Setting the volume per atom of Cu2ZnSnS4 (I-42m) by adjustment of biaxial strain in the (001) plane

Calculations with CHGNet 0.3.0 in the chgnet package are used to find the biaxial strain in the (001) plane that brings the volume per atom of Cu2ZnSnS4 (I-42m) to 20.419 Å³ within 0.005 Å³. Calculations are available only at the following settings: -0.8, 0, +0.8 and +1.6 %.

At 0 %, the initial run gives 20.380 Å³.

The value so far is too low. Since stretching a crystal usually gives it more volume, the next run uses +1.6 %, which gives 20.434 Å³.

A straight line through the last two runs reaches the target at about +1.16 %. The nearest available setting is +0.8 %, which gives 20.419 Å³.

This is within the tolerance of the target, and the search ends.